Among 15 films that contain sulfur, one is sought whose electron affinity equals 2.0 eV, to within 0.1 eV. Candidates are calculated one after another with PBEsol, using GPAW. The band gaps of the candidates are known from previous calculations and are given below.

```
candidate        crystal structure                   film  band gap (eV)
NaBiSeS(11-20)                 R3m                  8.2 Å           1.63
HfSnS3(010)                   Pnma                  5.5 Å           1.55
ZnCd4Se3S2(100)               Imm2                  6.2 Å           1.66
Zn2CdS3(110)                Cmc2_1                 17.5 Å           1.96
TaInSe2S2(001)              P2_1/c                  6.3 Å           0.83
ZnHgS2(11-20)                  R3m                  5.9 Å           1.55
SnSO(001)                    P2_13                  5.7 Å           0.54
Pb2TeS(010)                      –  8 Å, S at the surface           0.50
NaBiS2(010)                   Fdd2                 11.6 Å           0.85
Li2S(11-20)               P6_3/mmc                  5.8 Å           2.96
BaS(110)                 rock salt                  6.7 Å           1.13
HgS(110)               zinc blende                 16.7 Å           0.28
ZnCd3Se2S2(010)                 Cm                 10.3 Å           1.66
NaYSO(11-20)                  P3m1                  4.2 Å           2.70
LaSO(110)                     Cmce                 13.4 Å           1.60
```

Among films that contain sulfur, previous calculations indicate that a larger band gap generally accompanies a smaller electron affinity. The search is directed accordingly.

The first candidate is ZnHgS2(11-20), and its electron affinity comes out at 4.3 eV.

Since the value exceeds the target, the search turns to a crystal with a larger band gap, namely Li2S(11-20) (2.96 eV). The result is 2.0 eV.

This crystal thus satisfies the condition of the search, which ends here.